In this part I wanted to find out at which share of N replaced by As the lattice parameter c of AlGa2N3 (Pm) reaches 9.24 Å, within 0.10 Å. To answer this I ran calculations with PET-OMat-S in UPET. Runs were possible only at 0, 66.7, 83.3 and 100 %, so I had to choose from these values.

I started at 0 % and got 7.79 Å.

The starting setting was already at the limit of the range, and the value was too low, so only one direction was left to search. The run with 66.7 % gave 9.18 Å.

Because this result is within the tolerance of the target, I did not need any further runs.